For WMoSeS3 (P3m1), the aim is to find the biaxial strain in the (0001) plane at which the density becomes 7.39 g/cm³, within 0.02 g/cm³. This was done with GFN1-xTB, using tblite. I should say that runs are possible at -2, -1, 0, +1 and +2 % and at nothing in between.

The first setting tried was +1 %, and it gave 7.01 g/cm³. Up to now the value is too low. It is known that stretching a crystal usually lowers its density. Following that, the search moves on to -1 %, where the result is 7.25 g/cm³. Drawing a straight line through the last two results puts the target at roughly -2.2 %. The closest setting I could use was -2 %, and it gave 7.38 g/cm³. That meets the target within the tolerance, so there was no need to go further. In all, the search used three runs.